We look for the biaxial strain in the (001) plane that brings the volume per atom of MgZnCd2S4 (Pm) to 24.16 Å³, to within 0.04 Å³, with PET-OMat-S calculations run in UPET. Runs can be done only at -1.2, 0, +1.2 and +2.4 %.

Starting point: 0 %, giving 23.86 Å³. So far the result is too low, and stretching a crystal usually gives it more volume. The search therefore moves to +1.2 % and obtains 24.16 Å³. That meets the target 24.16 Å³ within the tolerance. Search complete after two runs.